Screening crystals that contain beryllium by band gap

Calculations with PBEsol in Elk 10.4.9 are run on one candidate at a time to find which of 9 crystals that contain beryllium has a band gap of 2.6 eV, within 0.1 eV. The crystal structures used here had already been relaxed with r2SCAN before these calculations were run. Before any calculation of the target property, the mean atomic mass of every candidate was already available, as listed below.

| candidate | structure | mean atomic mass (u) |
|---|---|---|
| BeSe | zinc blende | 44 |
| BeO | zinc blende | 13 |
| BeCu3Te4 | P-43m | 89 |
| BeCdHgSe3 | P3m1 | 93 |
| BeTe | zinc blende | 68 |
| ZnBeHgS3 | P3m1 | 62 |
| BeS | zinc blende | 21 |
| BePd | CsCl type | 58 |
| BaBe2Sb2 | I4/mmm | 80 |

Since earlier results for crystals that contain beryllium show that those with a higher mean atomic mass mostly have a smaller band gap, the mean atomic mass served as a guide in choosing the next candidate.

1. For BaBe2Sb2, the first crystal tried, the result is 0.0 eV.
2. The result is too low. A crystal with a lower mean atomic mass is chosen next, namely BeSe, with 44 u, and the calculation gives 2.5 eV.

That result matches the target of 2.6 eV, so this crystal is the one that was sought.